# Setting the uniaxial stress of Ba2SrTi3O9 (Cmmm) by varying the strain along [100] under uniaxial stress

At which strain along [100] under uniaxial stress does the uniaxial stress of Ba2SrTi3O9 (Cmmm) come to 4.415 GPa, within 0.500 GPa? This question is answered here with r2SCAN calculations in VASP. Only the settings -1.6, -0.8, +0.8 and +1.6 % were available for the runs.

At +0.8 %, the first calculation gives 2.361 GPa. It is known that more stretching needs more tensile stress. As the current value was too low, this pointed towards +1.6 %, and that run returned 4.642 GPa. This is close enough to the target of 4.415 GPa, so the search ended after two runs.